Calculations with LDA in GPAW are used to find out at which biaxial strain in the (0001) plane the Fermi velocity of TaNbC2 (R-3m) equals 7.73 ×10⁵ m/s, within 0.01 ×10⁵ m/s. Only the following settings are available for runs: -1.5, -1, -0.5 and 0 %.

A first calculation at 0 % yields 7.61 ×10⁵ m/s. An initial calculation at the limit of the range gave a value below the target. Only settings in one direction are therefore left, and -1 % follows with 7.73 ×10⁵ m/s. This result is close enough to the target of 7.73 ×10⁵ m/s, and we stop here after two runs.